## Searching crystals that contain aluminium for a target Young's modulus

Search over 13 crystals that contain aluminium for a Young's modulus of 77.91 GPa, within 10.00 GPa. One LDA calculation per candidate, run in VASP. Earlier calculations give the volume per atom of each candidate:

```
candidate            volume per atom (Å³)
Al2Ga2InAs5 (Imm2)                   23.3
AlGaIn2SbAs3 (Pmm2)                  26.2
YAlO3 (R-3)                          10.9
MnCrAl2 (Heusler)                    12.5
NbAlRu2 (P4/mmm)                     14.1
YAlIn2N4 (P2/m)                      11.8
AlGa4P5 (R3m)                        19.7
AlOs2Mo (Heusler)                    14.0
InAlN2 (Pmn2_1)                      12.5
AlCuSeS (R3m)                        19.2
AlB2 (P6/mmm)                         8.3
ScAl2InN4 (Pmmm)                     10.1
BaSr2Al3Si3H3 (R3)                   18.6
```

Earlier results for crystals that contain aluminium show that those with a larger volume per atom mostly have a lower Young's modulus. This guides the choice of the next candidate.

The search starts at NbAlRu2, which gives a Young's modulus of 310.59 GPa. Too high. AlGaIn2SbAs3, whose volume per atom is 26.2 Å³, is larger in volume per atom and gives 81.39 GPa. The result is close enough to 77.91 GPa, and the search ends with this crystal.